Target: a maximum zone-centre phonon frequency without LO shift of 266.9 cm⁻¹ for GeSnSe4 (single layer), within 0.6 cm⁻¹. Setting varied: biaxial strain in its plane. Each run is calculated with PET-OMAD-S in UPET. The set of permitted settings is limited to -2.4, -1.2, 0, +1.2 and +2.4 %.

The initial run is made at 0 % and gives 270.7 cm⁻¹. With one result too high and no direction known, the next run goes to +1.2 %. It gives 267.0 cm⁻¹. The result matches the target 266.9 cm⁻¹ within the tolerance, so no further runs are needed.